At which strain along [100] under uniaxial stress does the transverse strain of Pb3O4 (P4_2/mbc) equal −0.83 %, within 0.10 %? The question is answered by PBEsol calculations in Quantum ESPRESSO. The admissible settings for a run are limited to -2, -1, +1 and +2 %.

At +2 %, the first run yields −1.05 %. At this stage the result was too low. It is known that a crystal that is stretched in one direction usually shrinks across it. Accordingly, the search moved to +1 %, where the calculated value was −0.53 %. No setting was found. The results for +1 % and +2 % enclose the target of −0.83 % without either lying within the tolerance. A straight line between them meets the target at about +1.6 %. Of the two, +2 % gives the nearer value, −1.05 %.